Effective electron mass of Sc2AlGaO6 (Cm) as a function of pressure

This section records a search for the pressure at which the effective electron mass of Sc2AlGaO6 (Cm) equals 0.54 mₑ to within 0.01 mₑ. All runs used PBE in VASP 6.6.1. Calculations are possible at 0, 2.5, 5 and 7.5 GPa only, and at no other setting.

My first run was at 0 GPa, and the result is 0.46 mₑ. The first run was at an extreme setting and gave a value that was too low. Only settings on one side of it remain, so I continued with 5 GPa, which gives 0.50 mₑ. The change went the right way but fell short. Going further, to 7.5 GPa, gives 0.54 mₑ. That result lies close enough to the target of 0.54 mₑ, and the search stops after three runs.

The table below lists all runs described above, in the order in which I made them.

```
pressure (GPa)  electron mass (mₑ)
0                             0.46
5                             0.50
7.5                           0.54
```